**Target lattice parameter c of YB2 (P6/mmm): determination of the share of Y replaced by Mg**

At which share of Y replaced by Mg does the lattice parameter c of YB2 (P6/mmm) reach 3.51 Å, within 0.02 Å? Calculations with PBEsol in VASP 6.6.1 answer this. The accessible settings are limited to 0, 33.3, 66.7 and 100 %.

The search begins at 66.7 %, giving 3.67 Å.
Too high. One run gives no direction, so a second is made at 100 %: 3.50 Å.
The result is within the tolerance, so the search stops here, after two runs.